The aim here is to find the biaxial strain in the (0001) plane at which the mean nearest-neighbour distance of WMoSe2S2 (P-6m2) reaches 2.467 Å, within 0.002 Å. This is done with calculations using r2SCAN+rVV10 in VASP 6.6.1. Only a fixed set of settings is available for the runs, namely -3, -1.5, 0, +1.5 and +3 %.

At -1.5 %, the first calculation gives 2.458 Å.

Because stretching a crystal usually moves its atoms apart, and the value at this point is too low, it makes sense to move to 0 %. This run gave 2.468 Å. This meets the target of 2.467 Å within the tolerance, and the search ends.